### Adjustment of biaxial strain in the (001) plane to reach the required band gap of Si11Sn (P-4m2)

Calculations with r2SCAN in VASP were run to find the biaxial strain in the (001) plane that brought the band gap of Si11Sn (P-4m2) to 0.434 eV within 0.010 eV. No runs could be made outside the settings 0, +1, +2 and +3 %.

The starting point was 0 %. The result was 0.465 eV. The initial setting was at one end of the range, and the result was too high. All remaining candidates lay on one side of it. The next run used +2 % and gave 0.359 eV.

The last two runs, joined by a straight line, indicated about +0.6 %. At +1 %, the closest available, the result was 0.432 eV. This was within the tolerance, and the search ended after three runs.

The runs described above are listed below in the order in which they were carried out.

```
strain (%)  band gap (eV)
0                   0.465
2                   0.359
1                   0.432
```